Calculations with LDA in CP2K determine at which biaxial strain in the (0001) plane the volume per atom of GaInAs2 (R3m) comes to 25.8 Å³ within 0.1 Å³. The available settings are limited to -1.2, 0, +1.2 and +2.4 %.

We start at 0 % and obtain 24.9 Å³. We know that stretching a crystal usually gives it more volume. As the present value is too low, the search continues with +2.4 % and obtains 25.8 Å³. This satisfies the tolerance, and the search concludes.